## Screening crystals that contain hafnium for a target band gap

There are 13 crystals that contain hafnium. We need one with a band gap of 1.58 eV within 0.20 eV. Each candidate is run separately with WC in GPAW. Geometry relaxation was done with a different method, PBE, before these calculations.

The mean atomic mass of each candidate is already known:

| candidate | mean atomic mass (u) |
|---|---|
| Sr3HfTi2O9 (P-3m1) | 45.4 |
| Hf2SiSnO8 (I-4m2) | 52.6 |
| ZrHfSi2O8 (Pm) | 37.8 |
| HfSiSnO6 (P2) | 46.8 |
| SrHfO3 (Cmcm) | 62.8 |
| ZrHfN2 (P4/mmm) | 74.4 |
| HfTiPb2O6 (P4/mmm) | 73.7 |
| MgHfO3 (C2/m) | 50.2 |
| HfSiGe (F222) | 93.1 |
| KLiHfN2 (P-4m2) | 50.5 |
| HfCo2MoSi2 (Pmc2_1) | 74.7 |
| HfAlNi (P-62m) | 88.1 |
| Zr3HfO8 (P-4m2) | 48.3 |

The choice follows a trend seen in earlier results. For crystals that contain hafnium, those with a higher mean atomic mass mostly have a smaller band gap.

First candidate: Sr3HfTi2O9. Its band gap is 2.17 eV. Above target. Next candidate: Hf2SiSnO8, whose mean atomic mass is higher at 52.6 u. Result: 3.22 eV. The run on Hf2SiSnO8 did not follow the mean atomic mass trend. The result moved away from the target. The search goes on. Since the result is too high, we look for a higher mean atomic mass. HfTiPb2O6 has 73.7 u. Its result is 1.65 eV. This is the crystal that was looked for. The search ends after three runs.